**Finding a crystal with a target minimum direct gap among crystals that contain caesium**

The task is to find which of 11 crystals that contain caesium has a minimum direct gap of 6.2 eV, within 0.2 eV. The minimum direct gap is calculated for one candidate at a time with PBE0@PBE in GPAW. The relaxation of the structures was carried out with r2SCAN, before the calculations reported here.

The following table gives the known mean atomic mass of each candidate.

| candidate | structure | mean atomic mass (u) |
|---|---|---|
| Cs3AlF6 | Fm-3m | 53.97 |
| CsPbCl3 | cubic perovskite | 89.29 |
| Cs2CdSe2O6 | R-3m | 57.47 |
| CsK2Bi | Heusler | 105.02 |
| Cs2InAgCl6 | Fm-3m | 70.12 |
| Cs2SnCl6 | Fm-3m | 66.36 |
| CsCSN | Pnma | 47.75 |
| Cs2GePbO4 | C2 | 76.21 |
| CsI | CsCl type | 129.91 |
| Cs2GeSnCl6 | Pm | 66.99 |
| CsK2P | Heusler | 60.52 |

Earlier results for crystals that contain caesium show that those with a higher mean atomic mass mostly have a smaller minimum direct gap. This guides which candidate to try next. The first candidate is Cs2SnCl6, and its minimum direct gap comes out as 4.8 eV. The target lies above this result, so the search continues with CsCSN, which has a lower mean atomic mass of 47.75 u. It yields 6.3 eV. The result for CsCSN, 6.3 eV, lies within the tolerance, so we stop here. It took two runs to reach 6.2 eV.